The aim was to find the biaxial strain in the (001) plane for which the density of Nb4N3 (I4/mmm) equals 8.60 g/cm³ within 0.02 g/cm³. All runs used PET-OMAD-S in UPET 0.3.1. Calculations are available only at the following settings: -2.4, -1.6, -0.8 and 0 %.

The search started at 0 % with a result of 8.40 g/cm³. Because stretching a crystal usually lowers its density, a value that is too low indicates on which side the target lies. The next run was therefore made at -0.8 % and yielded 8.51 g/cm³. A straight line through the last two runs reaches the target at about -1.45 %. The nearest available setting, -1.6 %, gives 8.61 g/cm³. The tolerance is thus satisfied, and the search terminates after three runs.